Which of 11 crystals of three elements has a maximum zone-centre phonon frequency without LO shift of 814.79 cm⁻¹, within 20.00 cm⁻¹? To answer this, candidates are calculated one after another with PET-OMAD-S in UPET 0.3.1. Earlier calculations give the following values of mean nearest-neighbour distance for the candidates.

```
candidate	mean nearest-neighbour distance (Å)
Si3Ge3Sn4 (Imm2)	2.53
LiAlS2 (I-42d)	2.30
HfW2N3 (P-3m1)	2.16
NbFeSb (half-Heusler)	2.55
LiSbS2 (R-3m)	2.69
HfTa3C4 (Pm-3m)	2.24
CaCdO2 (P4/mmm)	2.36
TaSi2C3 (I-4m2)	1.94
WMo3Si8 (Immm)	2.59
Ag3BrCl2 (I4/mmm)	2.70
Al2In3P5 (I-4m2)	2.46
```

Earlier results for crystals of three elements show that those with a larger mean nearest-neighbour distance mostly have a lower maximum zone-centre phonon frequency without LO shift. This was used to guide the choice of the next candidate.

1. The first calculation, for Al2In3P5, gives 423.88 cm⁻¹.
2. Because this is too low, we move to a smaller mean nearest-neighbour distance and calculate TaSi2C3, whose mean nearest-neighbour distance is 1.94 Å. This gives 803.72 cm⁻¹.

This is within the tolerance, and the search ended after two runs with this crystal.